Which of 9 crystals that contain lead has a density of 6.84 g/cm³, within 0.30 g/cm³? We calculate the density one candidate at a time with LDA in ABINIT 10.8.3.

The mean atomic mass is already known for each candidate and is listed below.

```
candidate	structure	mean atomic mass (u)
PbS	rock salt	119.63
SrMo2PbO8	I-4	51.23
SrW2PbO8	I-4	65.87
BaPbF4	P4/mmm	70.09
Hf3PbB	Pm-3m	150.70
Pd3Pb	Cu3Au type	131.62
PbSe	rock salt	143.09
CaPbF6	Fm-3m	45.16
BaTi2PbO6	P4mm	53.63
```

Since earlier results for crystals that contain lead mostly pair a higher mean atomic mass with a higher density, we choose candidates accordingly. Our first calculation, for PbSe, yields 8.62 g/cm³. To bring the value down, the search moves to a lower mean atomic mass and takes Pd3Pb (131.62 u), which gives 13.65 g/cm³. Against expectation, Pd3Pb moved the result away from the target. The mean atomic mass is clearly only part of the picture, and we continue. To bring the value down, the search moves to a lower mean atomic mass and takes CaPbF6 (45.16 u), which gives 3.92 g/cm³. A straight line through the last two results puts the target at a mean atomic mass of about 71.11 u. The closest remaining candidate is BaPbF4 (70.09 u), which gives 6.68 g/cm³. That matches the target of 6.84 g/cm³, so this is the crystal sought.